Exercise: which of 8 crystals of space group I4/mmm that contain cobalt has a maximum zone-centre phonon frequency without LO shift of 477 cm⁻¹, within 4 cm⁻¹? The maximum zone-centre phonon frequency without LO shift is calculated one candidate at a time with r2SCAN in the unnamed code.

The table lists the known mean atomic mass of every candidate.

```
candidate   mean atomic mass (u)
CoAuSn                       125
MnCo5Ni2                      58
Al2Co                         38
Fe2CoPt5                     143
InCo4Sn2Sb                    89
FeCo2                         58
MnCo5Pt2                      92
MnCo5Pd2                      70
```

In earlier results for crystals of space group I4/mmm that contain cobalt, crystals with a higher mean atomic mass mostly have a lower maximum zone-centre phonon frequency without LO shift. This rule, which applies to crystals of space group I4/mmm that contain cobalt, directs the search.

The first candidate is InCo4Sn2Sb. Its maximum zone-centre phonon frequency without LO shift comes out as 234 cm⁻¹. The result is below target, so a lower mean atomic mass is called for. MnCo5Ni2 has 58 u and comes out at 326 cm⁻¹. The result falls short of the target. We therefore choose Al2Co, whose mean atomic mass is lower (38 u), and obtain 475 cm⁻¹. This is the required crystal. The search took three runs.